This search looks for a crystal with a substitution energy of 6.99 eV, within 0.08 eV, among 12 point defects in crystals that contain indium. Each candidate is calculated separately with PBEsol as implemented in GPAW 26.7.0. Values of change in volume per atom for the candidates, as obtained in earlier calculations, are collected below.

```
candidate     crystal structure                      defect  change in volume (%)
ScIn3N4                   Pm-3m  Hg-doped, cell of 32 atoms                 1.369
AlInAs2                   P-4m2  Te-doped, cell of 32 atoms                 2.170
AlGa2InS6                    R3  Ge-doped, cell of 30 atoms                 0.809
Al2InAsP2                  P3m1  Ge-doped, cell of 24 atoms                 0.981
NaInSe2                    R-3m   S-doped, cell of 28 atoms                −0.917
GaInAu             half-Heusler  Al-doped, cell of 24 atoms                −1.765
Al2InAs3                   C222   P-doped, cell of 24 atoms                −0.922
Al2GaInSbAs3                 Pm  Si-doped, cell of 32 atoms                −1.983
In3As2P                    P3m1   S-doped, cell of 24 atoms                 1.233
AlGa2InAs4                   Pm  Hg-doped, cell of 32 atoms                 1.081
Al3In2As3P2                 R3m   S-doped, cell of 30 atoms                 0.096
Al2Ga2InAs5                 R3m   S-doped, cell of 30 atoms                 0.319
```

Among point defects in crystals that contain indium, a larger change in volume per atom has in earlier results mostly gone with a higher substitution energy, and the choice is made accordingly.

The first candidate is Hg-doped AlGa2InAs4, with a calculated substitution energy of 1.32 eV. The result is too low. The next candidate therefore has a larger change in volume per atom: Hg-doped ScIn3N4, at 1.369 %, which gives 7.00 eV. This lies within the tolerance, which identifies this crystal as the one sought.